The goal is the biaxial strain in the (111) plane at which Mg4TeSe3 (Pm-3m) has a density of 4.36 g/cm³, to within 0.01 g/cm³. Each run uses PBEsol in VASP 6.6.1. Only -2, -1, 0, +1 and +2 % are open to calculation.

We start at 0 % and get 4.42 g/cm³. Current value: too high. Because stretching a crystal usually lowers its density, we move to +2 %. Result: 4.30 g/cm³. The linear estimate from the last two runs is about +1.0 %. We take +1 %, the nearest available, and obtain 4.36 g/cm³. So +1 % is the answer. It gives 4.36 g/cm³, within tolerance.